Goal: among 10 crystals that contain iodine, one with a maximum zone-centre phonon frequency without LO shift of 317 cm⁻¹, within 9 cm⁻¹. Candidates run one by one with PBE+D3(BJ) in VASP 6.6.1.

Each candidate already has a calculated volume per atom, listed below.

| candidate | structure | volume per atom (Å³) |
|---|---|---|
| AsI3 | R-3 | 36.20 |
| Bi2Te2ICl | P3m1 | 34.79 |
| AgI | zinc blende | 34.27 |
| CdHgI2Br2 | Pmm2 | 36.61 |
| Sb2Te2ICl | P3m1 | 32.82 |
| ScNbP2I2 | Pm | 26.77 |
| As2Te2ICl | P3m1 | 28.55 |
| Mg2SbI | R3m | 34.93 |
| ZrTiI2N2 | Pmm2 | 22.18 |
| HfPI | P3m1 | 26.06 |

For crystals that contain iodine, earlier results link a larger volume per atom mostly to a lower maximum zone-centre phonon frequency without LO shift, which guides the next choice. ZrTiI2N2 first: 653 cm⁻¹. This is too high, so a crystal with a larger volume per atom is taken next: Sb2Te2ICl, whose volume per atom is 32.82 Å³. It gives 201 cm⁻¹. By a straight line through the last two points, the target lies near 30.09 Å³ in volume per atom. As2Te2ICl (28.55 Å³) is nearest and gives 241 cm⁻¹. That is too low, so the next candidate has a smaller volume per atom: HfPI, with 26.06 Å³. It gives 306 cm⁻¹. The search ended without a match after four runs. From the results so far and the search rule, the wanted crystal should have a volume per atom between 22.18 Å³ and 26.06 Å³, but no untried candidate falls in that range. The closest result was that of HfPI, at 306 cm⁻¹.